# Identifying a crystal with a set formation energy among crystals of four elements

Among 10 crystals of four elements, we search for one with a formation energy of -1.788 eV/atom within 0.080 eV/atom. Candidates are computed one by one using PBE in VASP 6.6.1.

The table below lists the mean nearest-neighbour distance of each candidate, known from earlier calculations.

| candidate | structure | mean nearest-neighbour distance (Å) |
|---|---|---|
| NaLiNbO2 | P3m1 | 2.1211 |
| LaScTa2O8 | I-4 | 1.9734 |
| Zn6Te4SeS | C222 | 2.5471 |
| AlCdNi6C2 | P4/mmm | 2.0543 |
| Ca2Zn2SeS3 | P3m1 | 2.5148 |
| Hf2TiMoSi4 | Pmm2 | 2.6481 |
| TiZn2SiO6 | P4/mmm | 1.9505 |
| CoNi2WSi8 | P2/m | 2.3457 |
| Sc3Zr3FeTe2 | Amm2 | 2.8225 |
| Li2BiAsF12 | P-1 | 1.9148 |

For crystals of four elements, earlier results show that a larger mean nearest-neighbour distance mostly goes with a higher formation energy. This trend guides the choice of the next candidate. For Ca2Zn2SeS3, the first candidate, the calculated formation energy is -1.254 eV/atom. A smaller mean nearest-neighbour distance is needed, and CoNi2WSi8 (2.3457 Å) is calculated next, returning -0.185 eV/atom. With CoNi2WSi8, the rule of thumb based on mean nearest-neighbour distance fails, and the result moves away from the target. The search continues. Next is Li2BiAsF12, whose mean nearest-neighbour distance of 1.9148 Å is smaller. Its result is -2.268 eV/atom. Linear estimation from the latest pair suggests a mean nearest-neighbour distance near 2.0141 Å, so AlCdNi6C2 (2.0543 Å) is next, yielding -0.140 eV/atom. Following a straight line through the last two results points to a mean nearest-neighbour distance of roughly 1.9463 Å. The nearest candidate, TiZn2SiO6 with 1.9505 Å, gives -1.821 eV/atom. This crystal is the one sought, and the search ends after five runs.